Finding the share of Cl replaced by Br for a set maximum zone-centre vibration frequency in Ca2AsCl (P3m1)

This entry finds the share of Cl replaced by Br at which the maximum zone-centre vibration frequency of Ca2AsCl (P3m1) reaches 244.50 cm⁻¹, within 0.50 cm⁻¹. Calculations with PBEsol in VASP supply each value. Only the settings 0, 33.3, 66.7 and 100 % are available for this search.

A first run at 100 % returns 241.71 cm⁻¹.

The first result, from a setting at the end of the range, lies below the target. The remaining settings all lie on one side, and the search picks 66.7 % from them. This run returns 243.56 cm⁻¹.

The value moved toward the target without reaching it. A run further on, at 33.3 %, gives 246.04 cm⁻¹.

The search ends without a match. The results for 33.3 % and 66.7 %, two adjacent settings, enclose 244.50 cm⁻¹ but both miss the tolerance. Of the two, 66.7 % comes closest with 243.56 cm⁻¹. Interpolating linearly between them gives an estimate of about 54 %.